The in-plane stress of MnFeNi6 (P4/mmm) as a function of biaxial strain in the (110) plane: locating a target value

The aim here is to find the biaxial strain in the (110) plane at which the in-plane stress of MnFeNi6 (P4/mmm) comes to 3.9 GPa, within 0.9 GPa. Each step is a PBE calculation run in VASP. Since calculations could be done at -2.4, -1.2, +1.2 and +2.4 % only, the question must be answered among these values.

The search opens with a run at +2.4 %, which gives 8.4 GPa. With the value too high, the relevant fact is that more stretching needs more tensile stress. Accordingly the next run uses −1.2 %, giving −4.7 GPa. Fitting a straight line to the last two runs puts the target at about +1.2 %. We take +1.2 %, as close as we can get, and find 4.4 GPa. That is close enough to 3.9 GPa, and the search stops after three runs.